For CdI2 (single layer) I wanted the biaxial strain in its plane at which the film height reaches 3.33 Å, within 0.01 Å. I searched for it with PBEsol calculations in SIESTA 5.4.2. Runs can be done at 0, +1, +2 and +3 % and at no other setting.

At 0 %, the first run gave 3.44 Å.

The first run, made at the limit of the available settings, produced a value that was too high. All remaining candidates therefore lay on one side of it, and of these I took +1 %, which gave 3.40 Å.

A straight line through the last two runs reaches the target at about +2.7 %. The nearest setting available is +3 %, and it gave 3.33 Å.

Since this lies within the tolerance, no further runs were needed. The search took three runs in total.